Using PBE in VASP, we calculate the density of 15 crystals of two elements one at a time until we find one at 5.012 g/cm³, within 0.300 g/cm³.

The candidates and their known mean atomic mass are listed in the table.

```
candidate  structure  mean atomic mass (u)
Sc3Ta         P6/mmm                 78.95
Hg3P2          P-3m1                132.74
LiF               C2                 12.97
Ge2As      CdI2 type                 73.39
Cd2Te3          R-3c                121.52
NiSb       rock salt                 90.23
Tl2H             R3m                136.59
SnSe2       P4_2/mnm                 92.22
ScSi       rock salt                 36.52
HfBr          P6/mmm                129.20
Zr2F3           Pmmm                 47.89
TiSe3          P-62m                 71.20
Al5Cu3          Pmmm                 40.69
SbP2            C2/c                 61.24
SrSc        P6_3/mmc                 66.29
```

For crystals of two elements, previous results suggest that the mean atomic mass and the density tend to rise together: a higher mean atomic mass mostly means a higher density. The search makes use of this.

We started with SrSc, which gives 2.094 g/cm³. The target lies higher, so we went to a crystal with a higher mean atomic mass: Cd2Te3, at 121.52 u, which gives 6.104 g/cm³. A straight line through the last two results puts the target at a mean atomic mass of about 106.48 u. Of the remaining candidates, SnSe2 (92.22 u) comes nearest, and it gives 5.284 g/cm³. This is within the tolerance, so this crystal is the one sought.